The question here is at which pressure the effective electron mass of AlB7N8 (Pmm2) reaches 0.56 mₑ, within 0.01 mₑ. Calculations with LDA in CP2K are used to answer it. Structural relaxation had already been done with PBE+D3(BJ), and the calculations use those structures. Only the settings 0, 1, 2 and 3 GPa were available for the runs.

At 0 GPa, the first run yields 0.62 mₑ. A value that is too high at an end of the range leaves just one direction to go. So the search moves to 2 GPa. This run gives 0.52 mₑ.

Linear estimation from the last two runs gives about 1.2 GPa. Of the available settings, 1 GPa lies nearest, and it yields 0.56 mₑ. With this value inside the tolerance, the search is complete after three runs.

For reference, every run discussed in this section is collected in the following table in chronological order.

| pressure (GPa) | electron mass (mₑ) |
|---|---|
| 0 | 0.62 |
| 2 | 0.52 |
| 1 | 0.56 |